# Finding the biaxial strain in the (001) plane that gives MgAg (CsCl type) the wanted volume per atom

Goal: find the biaxial strain in the (001) plane that brings the volume per atom of MgAg (CsCl type) to 18.61 Å³ within 0.03 Å³, using PET-MAD-S 1.6 calculations in UPET 0.3.1. Only the following settings can be run: 0, +1.5, +3 and +4.5 %.

The first run, at 0 %, gives 17.97 Å³. It is known that stretching a crystal usually gives it more volume. The value I have is too low, so I stepped to +1.5 % on the appropriate side and obtained 18.14 Å³.

A straight line through the last two runs reaches the target at about +5.6 %. The nearest available setting is +4.5 %, which gives 18.62 Å³. This is close enough to the target of 18.61 Å³, and the search ends after three runs.

For reference, I have collected all runs in the table that follows, in the order in which they were made.

| strain (%) | volume per atom (Å³) |
|---|---|
| 0 | 17.97 |
| 1.5 | 18.14 |
| 4.5 | 18.62 |